So, for SrCaF4 (R-3m): which biaxial strain in the (0001) plane brings its minimum direct gap to 7.03 eV, to within 0.02 eV? We'll work it out with PBEsol, using Quantum ESPRESSO. The runs are limited to -1.5, 0, +1.5 and +3 %, with nothing in between.

At 0 %, the result is 7.09 eV. We're over the target. To see which way things go, we try +3 %, and that gives 6.89 eV. The linear estimate from the last two runs puts the target at about +0.9 %. At +1.5 %, the nearest option, we get 6.99 eV. We end up between 0 % and +1.5 %, two adjacent settings whose results straddle 7.03 eV. Neither is close enough. If we pick the nearer, that's +1.5 % at 6.99 eV, and a straight line between the two results crosses the target at around +0.9 %.